Which pressure brings the elastic constant C13 of GaN (wurtzite) to 120 GPa, within 2 GPa? PET-OMAD-S calculations in UPET give the answer. The only available settings are 0, 4, 8 and 12 GPa.

First run at 0 GPa: 86 GPa. The opening run took the outermost setting and fell short of the target. This leaves a single direction open. Moving to 8 GPa gives 119 GPa. That is close enough to the target of 120 GPa, and the search stops after two runs.